## Biaxial strain in the (001) plane and the mean nearest-neighbour distance of Nb (bcc)

Target: a mean nearest-neighbour distance of 2.8430 Å within 0.0010 Å for Nb (bcc). Variable: biaxial strain in the (001) plane. Calculations: PBEsol, Quantum ESPRESSO. Restriction: the setting is limited to -1.5, -0.75, 0, +0.75 and +1.5 %.

The first run is at +0.75 % and gives 2.8368 Å. Result so far: too low. Known relation: stretching a crystal usually moves its atoms apart. Next setting accordingly: +1.5 %. Value: 2.8426 Å. The result lies within the tolerance around the target 2.8430 Å. The search stops after two runs.